# Search over biaxial strain in the (10-10) plane for the target mean nearest-neighbour distance of Ga4PN3 (P3m1)

For Ga4PN3 (P3m1), the biaxial strain in the (10-10) plane is varied until the mean nearest-neighbour distance equals 1.9995 Å within 0.0020 Å. Each run is a PET-OMat-S calculation in UPET. Runs are available only at the following settings: -4.5, -3, -1.5 and 0 %.

A first calculation at 0 % returns 2.0177 Å. Stretching a crystal usually moves its atoms apart. With the value too high, this points to −3 % as the next setting. Result: 1.9838 Å. A straight line through the last two runs reaches the target at about −1.6 %. The nearest available setting is −1.5 %, which gives 2.0004 Å. This is within tolerance of the target, and the search ends.